The question was which of 8 crystals of three elements has a minimum direct gap of 1.98 eV, within 0.10 eV. I calculated the minimum direct gap one candidate at a time with rSCAN in VASP. All structures had been relaxed beforehand with r2SCAN.

For guidance I had the mean atomic mass of all candidates already, as in this table.

| candidate | structure | mean atomic mass (u) |
|---|---|---|
| SrCdO2 | P4/mmm | 58.0 |
| In2AsP | I-42d | 83.9 |
| MgTiO3 | C2/m | 24.0 |
| Tl4PbTe3 | I4/mcm | 175.9 |
| Cd6Se5S | Cm | 91.8 |
| Ga5InN6 | Cm | 45.6 |
| Li3TaO4 | Pmn2_1 | 33.2 |
| CaMg2Sb2 | P-3m1 | 66.4 |

To choose, I relied on what earlier results show for crystals of three elements: where the mean atomic mass is higher, the minimum direct gap is mostly smaller. First up was Li3TaO4, with a result of 6.22 eV. To bring the value down, I chose Tl4PbTe3, with a higher mean atomic mass of 175.9 u, and it gave 0.42 eV. The value was below the target. Going to a lower mean atomic mass meant Cd6Se5S, at 91.8 u, which gave 1.02 eV. Since the result was too low, I moved to a crystal with a lower mean atomic mass, CaMg2Sb2 (66.4 u), and got 1.93 eV. Since this is within the tolerance, this crystal is the answer, found after four runs.